Candidates among crystals of space group C2/m for a specified effective electron mass

Question: which of 12 crystals of space group C2/m reaches an effective electron mass of 0.257 mₑ, within 0.020 mₑ? I compute candidates one by one using PBE in VASP.

Earlier calculations give the band gap of each candidate:

| candidate | band gap (eV) |
|---|---|
| Mg2In2O5 | 1.7 |
| CsRbLi4I6 | 3.6 |
| ZrHfSn2O8 | 2.1 |
| Pb2SO5 | 3.2 |
| Ba2TaBiO6 | 2.5 |
| ZrSiSn2O8 | 2.1 |
| Sr2ScTaO6 | 3.4 |
| TlAu3S2 | 0.8 |
| Al2Ga2GeO8 | 2.8 |
| ZrSiGe4N8 | 0.7 |
| YSc2Al3N6 | 0.8 |
| CaMnO2 | 1.3 |

For crystals of space group C2/m, earlier results show band gap and effective electron mass mostly rising together: a larger band gap usually means a larger effective electron mass. I pick candidates accordingly.

1. My first run is for CsRbLi4I6. The effective electron mass is 0.321 mₑ.
2. Too high. I pick Pb2SO5, with a smaller band gap of 3.2 eV, and get 0.590 mₑ.
3. Against the rule of thumb, Pb2SO5 moved the value away from the target. The band gap does not decide everything. Being too high, this value points to a crystal with a smaller band gap. Mg2In2O5, with 1.7 eV, is calculated next and gives 0.249 mₑ.

This crystal meets the target, which ends the search after three runs.